Among 11 crystals of space group C2/m, I searched for one whose density is 3.163 g/cm³ to within 0.200 g/cm³. Each candidate was calculated separately with PBE in CP2K 2026.2. The table below lists the mean atomic mass of each candidate, which was already known.

| candidate | mean atomic mass (u) |
|---|---|
| Nb3WO8 | 49 |
| TiNbSi4 | 42 |
| AlIn3N4 | 53 |
| Cd4SeS3 | 78 |
| AlGa4N5 | 38 |
| TiNb3Se8 | 80 |
| TaNbN2 | 75 |
| Li2As3 | 48 |
| Li5TaS5 | 34 |
| ZrTiSi4 | 42 |
| Si2C | 23 |

I guide the choice by a trend seen in earlier results for crystals of space group C2/m: those with a higher mean atomic mass mostly have a higher density. I began with AlGa4N5, whose density I calculated as 6.528 g/cm³. Since the value exceeds the target, I took Si2C, whose mean atomic mass is lower at 23 u. The result was 2.823 g/cm³. The result is below the target. Next came Li5TaS5, with a higher mean atomic mass of 34 u, which gave 3.084 g/cm³. That matches the target of 3.163 g/cm³ within the tolerance, so this is the crystal I was after.